The question is at which pressure the band gap of GaInCu2S4 (I-42m) reaches 1.63 eV, to within 0.01 eV. Calculations with VASP at the HSEsol level are used to answer it. Structural relaxation had been carried out in advance with HSE06. Calculations are, however, available only at 0, 1.5, 3, 4.5 and 6 GPa, so the answer must be drawn from these settings alone.

At 0 GPa, the calculation yields 1.36 eV. At the extreme setting tried first, the value came out too low. This leaves only the settings on one side of it, and of these 3 GPa is the next to be tried, yielding 1.51 eV.

A straight line through the last two runs reaches the target at about 5.4 GPa. The nearest available setting is 6 GPa, which gives 1.63 eV. As this is within the tolerance of the target, the search is complete, having required three runs in all.